For Ta2Nb3V2C7 (R3m), we search for the strain along [0001] under uniaxial stress that brings the density to 9.24 g/cm³. A result within 0.01 g/cm³ counts as a match. The method is PET-OMat-S, and the program is UPET. The runs are limited to -3, -2, -1 and 0 %.

The first result, at 0 %, is 9.15 g/cm³. The value so far is too low. We know that stretching a crystal usually lowers its density. So the next run used −2 %. It gave 9.24 g/cm³. This is within the tolerance of the target, so the search ends.